Target: lattice parameter a of CdSe (zinc blende) equal to 6.207 Å, within 0.004 Å. The share of Cd replaced by Mn needed is found from PET-OMat-S calculations in UPET. Runs are possible only at the following settings: 0, 6.25, 12.5 and 25 %.

Run 1, at 25 %: 6.125 Å.

The first run was made at an end of the available range and gave a value that was too low, so only settings on one side remain. 6.25 % was run next and gave 6.187 Å.

The linear estimate is about 0.2 %. Nearest setting: 0 %. Result: 6.207 Å.

This meets the target of 6.207 Å within the tolerance. No further runs were made.